The aim is to find the share of Te replaced by Se that gives Te (Pm-3m) a bulk modulus of 59.0 GPa, to within 1.0 GPa. We run calculations with PBEsol in SIESTA to find it. The runs are limited to 0, 25, 50, 75 and 100 %.

We start at 100 %. The result is 79.1 GPa. The search started at one end of the range, and the result was too high. That leaves only the settings on one side. I chose 50 % for the next run. The result was 68.3 GPa. From the last two runs, a straight line puts the target near 7 %. We use 0 %, which is nearest. This gives 58.8 GPa. This is within the tolerance of the target, so the search ends.